Selecting a crystal by minimum direct gap from crystals that contain nitrogen

Among 12 crystals that contain nitrogen, one with a minimum direct gap of 3.08 eV, within 0.10 eV, was sought by calculating candidates in sequence with GPAW and MS2.

The mean atomic mass of each candidate is already known and is listed below.

| candidate | mean atomic mass (u) |
|---|---|
| ScN (rock salt) | 29.5 |
| HfPbN2 (P4/nmm) | 103.4 |
| ScN (WC type) | 29.5 |
| ScAl2GaN4 (P4mm) | 28.1 |
| AlN (zinc blende) | 20.5 |
| ScAlN2 (P-4m2) | 25.0 |
| GaBN2 (R3m) | 27.1 |
| ScIn3N4 (P-43m) | 55.7 |
| AlGaB2N4 (Amm2) | 21.8 |
| GaN (zinc blende) | 41.9 |
| LuBe2N2Cl (P-6m2) | 42.7 |
| LaBe2N2Cl (P-6m2) | 36.7 |

Among crystals that contain nitrogen, a higher mean atomic mass has mostly gone with a smaller minimum direct gap in earlier results. This guided the choice of candidates.

A first calculation for LaBe2N2Cl gave 1.65 eV. As the result was below the target, the next candidate needed a lower mean atomic mass. AlGaB2N4, with 21.8 u, gave 3.57 eV. From the last two results, a linear estimate pointed to a mean atomic mass of about 25.6 u. Among the remaining candidates, ScAlN2 was closest, with 25.0 u, and its result was 3.18 eV. Its value matches the target of 3.08 eV within the tolerance, so this is the crystal I was looking for.